The question addressed here is at which pressure the volume per atom of La2TiRuO6 (P4/mmm) reaches 11.783 Å³, within 0.020 Å³, and calculations with the unnamed code at the PBEsol level are used to answer it. Only the settings 0, 2, 4, 6 and 8 GPa are accessible to the calculations, which restricts the comparison to these points.

At 0 GPa, the initial calculation yields 12.015 Å³.

The result so far was too high, and since pressure lowers the volume per atom, the next run used 4 GPa, which gave 11.795 Å³.

Since this meets the target of 11.783 Å³ within the tolerance, the search ended here, having required two runs in all.